Calculations with PBEsol in GPAW 26.7.0 are used to identify the pressure that brings the maximum zone-centre phonon frequency without LO shift of SiGe5 (P3m1) to 395.05 cm⁻¹, within 0.40 cm⁻¹. For this purpose, computations are limited to the values 0, 0.5, 1 and 1.5 GPa.

The first run, at 1.5 GPa, gives 400.39 cm⁻¹. At the limit of the range the value obtained was higher than required. The search therefore moves inward to 1 GPa, for which the calculation gives 397.72 cm⁻¹.

Drawing a straight line through the two most recent runs gives an estimate of about 0.50 GPa. Of the available settings, 0.5 GPa lies nearest, and the run there gives 395.01 cm⁻¹. This agrees with the target within the tolerance, so no further calculation is required.